# Dependence of the minimum direct gap of Zr4Se3S5 (single layer) on the biaxial strain in its plane

At which biaxial strain in its plane does the minimum direct gap of Zr4Se3S5 (single layer) come to 1.42 eV, within 0.02 eV? I answered this with calculations using r2SCAN in VASP 6.6.1. All calculations used structures that had previously been relaxed with PBEsol. Only 0, +0.8, +1.6 and +3.2 % can be used as settings.

At 0 %, the first calculation yields 1.03 eV. The value from the first run, taken at an end of the range, was too low. The settings left to try all lie on the same side of it. Of these, +1.6 % is next, with a result of 1.23 eV.

A straight line through the last two runs reaches the target at about +3.12 %. The nearest available setting is +3.2 %, which gives 1.41 eV. That is close enough to the target of 1.42 eV, and no further runs were needed.

I summarize every run from this section in the following table, in the order in which it was made.

| strain (%) | minimum direct gap (eV) |
|---|---|
| 0 | 1.03 |
| 1.6 | 1.23 |
| 3.2 | 1.41 |